The question here is which of 15 crystals that contain aluminium has a formation energy of -0.89 eV/atom, within 0.10 eV/atom. We calculate the formation energy one candidate at a time with r2SCAN+rVV10 in VASP.

Earlier calculations give us the volume per atom of every candidate, as listed here:

```
candidate	structure	volume per atom (Å³)
NbAlOs2	Heusler	14.89
AlGaO3	Pnma	9.19
Al2Ga2SbN3	Cm	16.55
LaYAl2O6	P-3m1	12.52
Nb3AlRhMo3	Pmm2	16.19
MnAl	P4/mmm	13.25
VAlOs2	Heusler	13.45
AlPt7	Fm-3m	14.98
Al2Si2TeS	P2/m	24.37
AlCo	WC type	11.95
AlInAs2	P4/mmm	20.65
LiAl2Pt	Heusler	13.74
Al6AsN5	R32	14.20
TaAlOs2	Heusler	14.78
AlCuAu2	I-4m2	15.01
```

We can use a trend from earlier results: among crystals that contain aluminium, the volume per atom and the formation energy mostly rise together. So when the formation energy should be higher, we pick a candidate whose volume per atom is larger. First up is AlGaO3, with a formation energy of -2.61 eV/atom. As the result falls short of the target, Nb3AlRhMo3, with a larger volume per atom of 16.19 Å³, is calculated next and gives -0.17 eV/atom. If we draw a straight line through the last two points, the target sits near a volume per atom of 14.12 Å³. The nearest remaining candidate is Al6AsN5, at 14.20 Å³, which gives -0.86 eV/atom. This result is close enough to -0.89 eV/atom, which makes it the crystal we were after.